### Films that contain antimony screened for electron affinity

The question is which of 11 films that contain antimony has an electron affinity of 3.859 eV, within 0.020 eV. I calculated the electron affinity for one candidate at a time, with LDA in CP2K 2026.2. The crystal structures had been relaxed beforehand with PBEsol, a different method from the one used here. Here is the band gap of each candidate, taken from earlier calculations.

| candidate | crystal structure | film | band gap (eV) |
|---|---|---|---|
| Al4InSb5(11-20) | R3m | 4.4 Å | 1.362 |
| Al2Ga3Sb3As2(010) | Cm | 8.4 Å | 0.777 |
| GaInSbAs(11-20) | P3m1 | 6.4 Å | 0.358 |
| NaSbTe2(11-20) | R-3m | 8.7 Å | 0.794 |
| AlBSbN(11-20) | R3m | 6.8 Å | 0.333 |
| GaInSbP(11-20) | P3m1 | 8.4 Å | 1.079 |
| K3Sb(0001) | P6_3/mmc | 10.7 Å | 0.509 |
| InSb(11-20) | wurtzite | 4.6 Å | 1.302 |
| AlGaInSb2P(110) | C222_1 | 17.2 Å | 0.745 |
| In5SbAs4(11-20) | R3m | 4.4 Å | 1.363 |
| Al2Ga3Sb4As(010) | Cm | 8.6 Å | 0.696 |

Earlier results tell us something about films that contain antimony. When the band gap is larger, the electron affinity is mostly smaller. I relied on that.

The first candidate is NaSbTe2(11-20). Its electron affinity comes out as 4.011 eV. The value is too high. Next came GaInSbP(11-20), with a larger band gap of 1.079 eV. That gives 4.050 eV. With GaInSbP(11-20), the rule of thumb failed. Other factors besides band gap matter here. To bring the value down, we pick a crystal with a larger band gap, InSb(11-20) at 1.302 eV. It gives 3.848 eV. That matches the target of 3.859 eV. The search ends with this crystal, after three runs.